Calculations with PBE in GPAW 26.7.0 are used to identify which of 8 crystals that contain bromine has an effective electron mass of 0.366 mₑ, to within 0.030 mₑ. They are done one candidate at a time. All structures were first relaxed with PBEsol, and the calculations were then performed on them. For each candidate, the band gap has already been calculated. These values are collected in the following table.

| candidate | band gap (eV) |
|---|---|
| Ag2SeBr6 (Fm-3m) | 0.867 |
| Rb2Au2IBr5 (P1) | 0.305 |
| Rb2LiRhBr6 (P-3m1) | 1.430 |
| LiCuBr2 (Pmn2_1) | 1.512 |
| Au4Br3Cl (Imm2) | 1.929 |
| ZrZnBr6 (R-3) | 1.764 |
| Cs2Ge2Br3Cl3 (P4mm) | 0.541 |
| Mg2PBr (P-6m2) | 0.741 |

In earlier results for crystals that contain bromine, the band gap and the effective electron mass mostly rise together: a larger band gap goes with a larger effective electron mass. This is used to select the next candidate.

For Ag2SeBr6, taken first, the result is 0.249 mₑ. Too low. We move to a larger band gap and take LiCuBr2, whose band gap is 1.512 eV. The result is 0.288 mₑ. Since the value lies below the target, ZrZnBr6 follows, with its larger band gap of 1.764 eV. It yields 0.908 mₑ. The rule guiding the search and the values computed so far both point to a band gap from 1.512 eV to 1.764 eV. Every candidate not yet tried lies outside this interval. The search therefore ends after three runs, with LiCuBr2 closest at 0.288 mₑ.